Goal: a static permittivity of 5.35, with a tolerance of 0.09. Candidates: 8 crystals of two elements. Method: PBE+D4 in VASP, one crystal per run. The band gap of every candidate is known from earlier calculations and listed below.

| candidate | structure | band gap (eV) |
|---|---|---|
| MgBr2 | CdI2 type | 4.382 |
| NaH | rock salt | 3.802 |
| AlN | wurtzite | 4.255 |
| MgCl2 | CdI2 type | 5.571 |
| SrF2 | fluorite | 6.819 |
| BN | zinc blende | 4.466 |
| AlN | zinc blende | 3.318 |
| MgI2 | CdI2 type | 3.492 |

Earlier results for crystals of two elements show that a larger band gap mostly goes with a lower static permittivity. This guides the choice. Starting with MgBr2 gives 6.19. Above target, so MgCl2 is chosen for its larger band gap of 5.571 eV. It yields 5.40. With this result, the crystal sought is identified.